We ask at which share of Si replaced by Ge the lattice parameter b of Si2N2O (Cmc2_1) reaches 5.65 Å, within 0.01 Å, and answer this with PBE calculations in the unnamed plane-wave code. Runs are available at 0, 25, 50, 75 and 100 % and at no other settings.

At 100 %, the starting point, the result is 5.84 Å. Because the first run was already at a limit of the range and came out too high, the remaining choices all fall on one side. 75 % was next in line and produced 5.76 Å.

A straight line through the last two runs reaches the target at about 41 %. The nearest available setting is 50 %, which gives 5.68 Å. The direction was right, but the step was too small. A run at 25 % gives 5.61 Å. The search ends without a match. Settings 25 % and 50 % are neighbours, and their results bracket the target of 5.65 Å without either falling within the tolerance. The closest is 50 %, with 5.68 Å. Interpolating linearly between them puts the target at roughly 39 %.

The table below lists all of the runs described above, in the order in which they were carried out.

\begin{tabular}{lr}
\hline
share replaced (\%) & b (Å) \\
\hline
100 & 5.84 \\
75 & 5.76 \\
50 & 5.68 \\
25 & 5.61 \\
\hline
\end{tabular}